## Searching crystals of space group Pmm2 that contain phosphorus for a wanted minimum direct gap

We look for a crystal with a minimum direct gap of 0.66 eV, within 0.05 eV. There are 12 crystals of space group Pmm2 that contain phosphorus to choose from. Each candidate is calculated on its own, with r2SCAN in VASP. The crystal structures were relaxed beforehand with another method, PBE.

The mean atomic mass of each candidate is already known. It is listed below.

```
candidate,mean atomic mass (u)
Al3GaAsP3,40
Al3In3AsP5,55
AlGa3Sb2P2,68
Al4As3P,45
AlInAsP,62
B4P3N,19
Ga4SbAs2P,73
In6AsP5,77
Al3Ga3AsP5,43
Al4SbAs2P,51
B4SbAs2P,43
Ga6AsP5,54
```

Among crystals of space group Pmm2 that contain phosphorus, the minimum direct gap is mostly smaller where the mean atomic mass is higher. This is known from earlier results. We choose candidates with it in mind. For B4SbAs2P, the first candidate, the minimum direct gap is 0.96 eV. The result is too high. Next comes a crystal with a higher mean atomic mass. We take Al4SbAs2P (51 u) and get 1.13 eV. For Al4SbAs2P, the value went the wrong way. The rule of thumb does not hold here. The mean atomic mass is not the only factor. The search goes on. Since the value is too high, the search turns to a higher mean atomic mass, choosing AlInAsP (62 u). It gives 1.38 eV. With AlInAsP, we are further from the target than before. The rule of thumb is not exact, and the mean atomic mass is not the whole story. We continue. Since the value is above the target, In6AsP5 is chosen next for its higher mean atomic mass of 77 u. It yields 0.64 eV. The search ends here, after four runs. This is the crystal we looked for.